We ask at which biaxial strain in the (111) plane the in-plane stress of NiSe2 (Pa-3) reaches 3.826 GPa, within 0.400 GPa, and answer with PET-OMat-S calculations in UPET 0.3.1. Runs are available at -3, -1.5, +1.5 and +3 % and at no other setting.

The search begins at +1.5 %, which gives 1.869 GPa. With the value too low, the study turns to the side that the physics favours, because more stretching needs more tensile stress. It runs +3 % and obtains 3.736 GPa. That meets the target of 3.826 GPa within the tolerance, and the search stops after two runs.